Here we look for a crystal with a transverse speed of sound of 1.35 km/s, within 0.07 km/s, among 9 crystals that contain fluorine. One candidate at a time is calculated with r2SCAN using VASP. Before we start, let's look at the volume per atom of each candidate, as found in earlier calculations.

| candidate | structure | volume per atom (Å³) |
|---|---|---|
| CsCdF3 | cubic perovskite | 18.07 |
| CaPbF4 | P4/mmm | 15.35 |
| Cs2PdF6 | Fm-3m | 20.15 |
| CaCd3F8 | Pm-3m | 13.24 |
| GaF3 | R-3c | 11.53 |
| CsCaF3 | cubic perovskite | 18.49 |
| NiF2 | P4_2/mnm | 11.01 |
| Cs2MnF6 | Fm-3m | 19.70 |
| CuGePF | P4/mmm | 14.62 |

What do earlier results for crystals that contain fluorine tell us? Mostly, a larger volume per atom goes together with a lower transverse speed of sound, and we will let this guide the choice.

The first candidate is CsCdF3, and its transverse speed of sound comes out as 2.28 km/s.

Because the result is too high, we choose Cs2MnF6, whose volume per atom of 19.70 Å³ is larger. Its result is 1.39 km/s.

That value is close enough to the target of 1.35 km/s, and this crystal is the one the search was after. It took two runs.